Aim: the thickness of a film with (001) faces that brings the electron affinity of CaSO4 (Cmcm) to 1.086 eV, within 0.020 eV. Method: r2SCAN in VASP. I can run the calculations only at the following settings: 3.5, 7, 10.5 and 14 Å.

I begin with a run at 10.5 Å and obtain 1.133 eV.
The value is too high, but I do not yet know the direction. At 7 Å, I obtain 1.211 eV.
I reverse the direction and run at 14 Å. It yields 1.090 eV.
That meets the target of 1.086 eV within the tolerance, and the search ends after three runs.